Which of 11 crystals of space group I4/mmm that contain oxygen has a Sommerfeld coefficient of 4.1 mJ/(K²·mol of atoms), within 0.1 mJ/(K²·mol of atoms)? The Sommerfeld coefficient is calculated for one candidate at a time with PBEsol+DMFT in w2dynamics. Structural relaxation had been carried out earlier with r2SCAN. DMFT describes the paramagnet at 600 K.

The following table gives, for each candidate, the quasiparticle mass enhancement as found in earlier calculations.

<table>
<tr><th>candidate</th><th>mass enhancement</th></tr>
<tr><td>Sr2RuO4</td><td>1.9</td></tr>
<tr><td>La4Ni3O8</td><td>3.3</td></tr>
<tr><td>Sr3V2O7</td><td>1.7</td></tr>
<tr><td>NbPb2O4</td><td>1.1</td></tr>
<tr><td>Ba2MoO4</td><td>2.2</td></tr>
<tr><td>Ba2NbO4</td><td>1.4</td></tr>
<tr><td>La2CuO4</td><td>1.4</td></tr>
<tr><td>VPb2O4</td><td>2.1</td></tr>
<tr><td>Sr3Ru2O7</td><td>2.6</td></tr>
<tr><td>Ca3V2O7</td><td>1.6</td></tr>
<tr><td>Sr2MoO4</td><td>2.0</td></tr>
</table>

Among crystals of space group I4/mmm that contain oxygen, a larger quasiparticle mass enhancement has mostly gone with a larger Sommerfeld coefficient in earlier results, and the choice is guided by this.

Starting with VPb2O4, one obtains 5.1 mJ/(K²·mol of atoms). With the result above the target, Sr3V2O7 follows, having a quasiparticle mass enhancement of 1.7, which is smaller. Its result is 1.3 mJ/(K²·mol of atoms). A straight line through the last two results puts the target at a quasiparticle mass enhancement of about 2.0. Of the candidates left, Sr2MoO4 comes nearest (2.0), and it gives 1.8 mJ/(K²·mol of atoms). The search ended without a match. On the results so far and the rule that guided the search, the wanted crystal should have a quasiparticle mass enhancement between 2.0 and 2.1, but none of the untried candidates falls within that range. The closest result was that of VPb2O4, at 5.1 mJ/(K²·mol of atoms).